Finding the strain along [001] under uniaxial stress that gives HfTiCN (P4/mmm) a chosen minimum optical phonon frequency

The question here is at which strain along [001] under uniaxial stress the minimum optical phonon frequency of HfTiCN (P4/mmm) reaches 221.2 cm⁻¹, within 0.7 cm⁻¹. We answer it with PET-OMAD-S calculations in UPET. The list of possible settings is short: -1.6, -0.8, 0, +0.8 and +1.6 %. Nothing outside that list can be run.

The first run is at −1.6 %, and it gives 227.9 cm⁻¹. Since the first run sat at one end of the range and its value was already too high, there is only one direction left to go. So we move to −0.8 %, which gives 224.3 cm⁻¹. The linear estimate from the last two runs is about −0.11 %. We take 0 %, the nearest setting we have, which gives 220.9 cm⁻¹. This is close enough to 221.2 cm⁻¹, and we can stop after three runs.